My aim was to find a crystal among 15 crystals of space group R3m that contain carbon with an elastic constant C33 of 486.20 GPa, allowing a deviation of 20.00 GPa. Each candidate was calculated separately with PET-MAD-S 1.6 in UPET.

The table below lists the mean nearest-neighbour distance of each candidate, taken from earlier calculations.

```
candidate   mean nearest-neighbour distance (Å)
Al4SiC2                                   2.105
GePb3C4                                   2.109
NbAlC                                     2.096
TiNbC                                     2.134
Ge5Sn4C                                   2.432
Si4Ge2SnC3                                2.019
ZrNb4C2N3                                 2.221
Si7Ge3C4                                  1.999
TaSi7C8                                   1.898
Si6SnC7                                   1.897
SiPb2C                                    2.418
Ge4Sn2Pb3C                                2.562
Si5Ge2C3                                  1.988
HfTi3As3C                                 2.460
Si4GeSn3C8                                1.939
```

Since earlier results for crystals of space group R3m that contain carbon show that a larger mean nearest-neighbour distance mostly means a lower elastic constant C33, I used the mean nearest-neighbour distance to decide where to look next.

I started with HfTi3As3C, which gave 203.51 GPa.

To bring the result up, I went to Si4Ge2SnC3, which has a smaller mean nearest-neighbour distance (2.019 Å). Its result was 266.35 GPa.

The value was too low. I therefore picked Si6SnC7, with a smaller mean nearest-neighbour distance of 1.897 Å, and got 484.85 GPa.

That meets the target of 486.20 GPa within the tolerance, so this is the crystal I wanted, found after three runs.